Dependence of the mean nearest-neighbour distance of Zr3HfO8 (P-4m2) on strain along [110] under uniaxial stress

We determine the strain along [110] under uniaxial stress at which the mean nearest-neighbour distance of Zr3HfO8 (P-4m2) reaches 2.0594 Å, within 0.0006 Å, using PET-MAD-S 1.6 calculations in UPET 0.3.1. Calculations are available only at -3, -2, -1 and 0 %.

At 0 %, the first calculation yields 2.0674 Å. The value so far is too high. Since stretching a crystal usually moves its atoms apart, the next run used −1 %, which gave 2.0636 Å.

A straight line through the two most recent points meets the target near −2.1 %. The run at −2 %, the nearest possible setting, yields 2.0594 Å. The target of 2.0594 Å is thus met within the tolerance, and the search stops here.